Search among crystals of space group Pmmn that contain oxygen for a target band gap

For 12 crystals of space group Pmmn that contain oxygen, the question is which one has a band gap of 2.505 eV within 0.090 eV. Runs use r2SCAN with GPAW, one crystal at a time.

For every candidate the mean atomic mass is available beforehand:

| candidate | mean atomic mass (u) |
|---|---|
| NaV2O5 | 25.61 |
| SiGeSn2O8 | 38.84 |
| Ta2O5 | 63.13 |
| ZnSnO2 | 54.02 |
| ZrHfO4 | 55.62 |
| RbV2O5 | 33.42 |
| CsRbO2 | 62.59 |
| V2O5 | 25.98 |
| Hf2GeSnO8 | 56.36 |
| SiGe2SnO8 | 35.00 |
| MgCu2O3 | 33.23 |
| Nb2O5 | 37.97 |

In earlier results for crystals of space group Pmmn that contain oxygen, those whose mean atomic mass is higher mostly have a larger band gap. The selection follows this rule, restricted to crystals of space group Pmmn that contain oxygen.

The first candidate is NaV2O5, with a band gap of 0.539 eV. This is too low, so a crystal with a higher mean atomic mass is next: SiGeSn2O8, with 38.84 u. It gives 2.482 eV. The search stops here, since this crystal meets the target. Total: two runs.